We look for a surface energy of 0.5 J/m², within 0.1 J/m², among 8 films with (110) faces. Each candidate gets its own PBEsol calculation in VASP 6.6.1.

Earlier calculations give the mean nearest-neighbour distance for each candidate. The values are listed below.

| candidate | crystal structure | film | mean nearest-neighbour distance (Å) |
|---|---|---|---|
| ScNi2Sb(110) | Heusler | 6.5 Å | 2.6043 |
| BPC2(110) | P222_1 | 11.4 Å | 1.6459 |
| MgSnAs2(110) | I-42d | 4.3 Å | 2.5347 |
| NbC(110) | rock salt | 7.9 Å | 2.1458 |
| YPtSb(110) | half-Heusler | 6.9 Å | 2.7486 |
| Pb5TeSe4(110) | C2/m | 8.2 Å | 2.8426 |
| LaNiBi(110) | half-Heusler | 4.7 Å | 2.5135 |
| LuTiN2(110) | P4/mmm | 4.5 Å | 2.0895 |

Among films with (110) faces, those with a larger mean nearest-neighbour distance mostly have a lower surface energy. We use this trend to choose the next candidate.

We start with BPC2(110), which gives 2.1 J/m². This is too high. The next candidate should have a larger mean nearest-neighbour distance. NbC(110), at 2.1458 Å, gives 3.4 J/m². NbC(110) does not follow the rule of thumb. Its result lies further from the target. The mean nearest-neighbour distance is clearly not the only factor, and the search goes on. Since the result is too high, the next choice is Pb5TeSe4(110), with a larger mean nearest-neighbour distance of 2.8426 Å. The calculation gives 0.4 J/m². This crystal meets the target. No further candidates are needed.